Our goal here: a density of states near the Fermi level of 1.51 states/eV per atom for Nb (bcc), within 0.01 states/eV per atom, by choosing the right pressure. All runs are done with PBE in ABINIT 10.8.3. Runs can only be done at the following settings: 0, 4, 8 and 16 GPa.

At 0 GPa, our first calculation gives 1.55 states/eV per atom.

The first run, at the outermost setting, gave a value that is too high. With that, the search can only move in one direction. Next comes 4 GPa, with a result of 1.51 states/eV per atom.

This is within the tolerance of the target, so the search stops here.